# CuSbS2 (Pnma): share of Cu replaced by Ag required for a given lattice parameter c

Calculations with r2SCAN in VASP were used to find at which share of Cu replaced by Ag the lattice parameter c of CuSbS2 (Pnma) came to 14.5450 Å, within 0.0500 Å. Calculations could be carried out only at 0, 25, 50, 75 and 100 %.

The search began at 100 %, where the calculation gave 15.6268 Å. At the outermost setting, the first run had returned a value above the target. The search continued on the one remaining side with 75 %, which gave 15.3539 Å.

A straight line through the last two runs reached the target at about 1 %. The nearest available setting, 0 %, gave 14.5320 Å. This lay within the tolerance, and no further settings were tried.